### Finding the share of Sn replaced by Pd at which AuSn (NiAs type) reaches a given density of states near the Fermi level

I looked for the share of Sn replaced by Pd at which the density of states near the Fermi level of AuSn (NiAs type) comes to 0.324 states/eV per atom, within 0.006 states/eV per atom, using r2SCAN in VASP 6.6.1. The setup allows runs at 0, 6.25, 12.5 and 25 % and at no other settings.

At 12.5 %, the first run gives 0.375 states/eV per atom. The value lies above the target. To learn which way to go, a second run was made at 25 %, giving 0.443 states/eV per atom. The last step went the wrong way, so the next run is at 0 %, on the other side. It gives 0.326 states/eV per atom. This meets the target of 0.324 states/eV per atom within the tolerance, and the search stops after three runs.